The aim is to find the share of Ge replaced by Sn at which the volume per atom of Fe2SiGe (P-6m2) equals 13.587 Å³ to within 0.070 Å³. I use PBEsol calculations carried out with VASP 6.6.1. The settings available to me were 0, 33.3, 66.7 and 100 %, and I have no results in between.

I start at 0 % and obtain 13.149 Å³. My first result, obtained at one limit of the settings, was below the target. With only one direction left to explore, I ran 66.7 % next and obtained 13.930 Å³.

A linear estimate from the last two points gives about 37 %. I therefore run at 33.3 %, the nearest available setting, and get 13.548 Å³. This matches the target of 13.587 Å³ within the tolerance, so I stopped the search after three runs.

For completeness, I list every run in the sequence in which it was carried out.

| share replaced (%) | volume per atom (Å³) |
|---|---|
| 0 | 13.149 |
| 66.7 | 13.930 |
| 33.3 | 13.548 |